### Adjusting the share of Ga replaced by Al to reach a target lattice parameter a in GaAs (zinc blende)

The task is to find the share of Ga replaced by Al at which GaAs (zinc blende) has a lattice parameter a of 5.6664 Å, within 0.0006 Å. For this, calculations are made with r2SCAN in the unnamed code. The choice of settings is limited, since a run can be set up only at 0, 25, 50, 75 and 100 %.

The first run is made at 100 %, and a value of 5.6780 Å is obtained. The first run was made at an end of the range, and the value obtained was too high. Only the settings on one side therefore remain, so 75 % is tried next. It gives 5.6760 Å. The last step went in the right direction but not far enough. The next run is therefore made further on, at 50 %, and gives 5.6734 Å.

Since the last step was in the right direction but too short, the next run is made at 25 %, further along. It gives 5.6703 Å. The value has moved towards the target, but not far enough. So the setting is moved further in the same direction, to 0 %, where 5.6666 Å is obtained. The target is therefore met within the tolerance, and the search ends here after five runs.

All runs described above are listed in the table below, in the order in which they were made.

```
share replaced (%)   a (Å)
100                 5.6780
75                  5.6760
50                  5.6734
25                  5.6703
0                   5.6666
```